### Crystals that contain niobium: identification of a crystal with a specified formation energy

Task: among 12 crystals that contain niobium, find one with a formation energy of -2.98 eV/atom ± 0.10 eV/atom. Candidates are calculated one by one with LDA in SIESTA 5.4.2. The mean nearest-neighbour distance of each candidate, taken from earlier calculations, is listed below.

```
candidate	structure	mean nearest-neighbour distance (Å)
TaNb3O10	Cm	1.92
NbMo3Se5S3	Pm	2.45
Sr2NbInO6	Fm-3m	2.15
Hf2Nb3N5	I4/mmm	2.18
NbAl5	P-3m1	2.78
Ti2NbMoC4	Cmm2	2.16
Ta2NbMoC4	Cmm2	2.21
TaNb3Sb2As2	Pmm2	2.66
Li2Nb3TeS6	Amm2	2.47
NbCu	R-3m	2.70
Ta3Nb3P4N2	P1	2.37
NbReSe3S	P3m1	2.50
```

In earlier results for crystals that contain niobium, the formation energy is mostly higher where the mean nearest-neighbour distance is larger. This was taken as a guide for the search among crystals that contain niobium. The first candidate is Ta3Nb3P4N2. Its formation energy comes out as -1.04 eV/atom. The value exceeds the target. A smaller mean nearest-neighbour distance is chosen, that of TaNb3O10 (1.92 Å), giving -3.16 eV/atom. This is too low, so a crystal with a larger mean nearest-neighbour distance is taken next: Sr2NbInO6, with 2.15 Å. It gives -3.02 eV/atom. This crystal is the one sought, and the search ends here.